### Selecting a crystal from crystals of space group P-4m2 by its band gap

In this section I try to find which of 10 crystals of space group P-4m2 has a band gap of 1.04 eV to within 0.10 eV, calculating the band gap of one candidate after another with PBE in CP2K. For the structures, I used geometries that had been relaxed earlier with r2SCAN. Each candidate is listed below together with its mean atomic mass, which was known in advance.

```json
[
  {"candidate": "YTaO4", "mean atomic mass (u)": 55.64},
  {"candidate": "Pt2WMo5", "mean atomic mass (u)": 131.72},
  {"candidate": "ScNbO4", "mean atomic mass (u)": 33.64},
  {"candidate": "Ba3Sr3GaBiO2", "mean atomic mass (u)": 98.56},
  {"candidate": "ZrHf2NbO8", "mean atomic mass (u)": 55.76},
  {"candidate": "ZrTiO4", "mean atomic mass (u)": 33.85},
  {"candidate": "ZrGeO4", "mean atomic mass (u)": 37.98},
  {"candidate": "ZrTiSe4", "mean atomic mass (u)": 75.83},
  {"candidate": "ZrTiS4", "mean atomic mass (u)": 44.56},
  {"candidate": "TaPt2Mo5", "mean atomic mass (u)": 131.36}
]
```

Previous results for crystals of space group P-4m2 reveal a tendency for a higher mean atomic mass to accompany a smaller band gap, and the candidates were chosen with this in mind.

I started with ZrTiS4, and its band gap comes out as 0.25 eV. The value is below the target, so the search moves to a candidate with a lower mean atomic mass. This is ScNbO4, whose mean atomic mass is 33.64 u, and it gives 1.83 eV. A straight line through the last two results puts the target at a mean atomic mass of about 39.10 u. Of the remaining candidates, ZrGeO4 comes closest with 37.98 u, and it gives 1.07 eV. As this falls within the allowed deviation from 1.04 eV, this crystal is the one that was sought, and the search stopped here.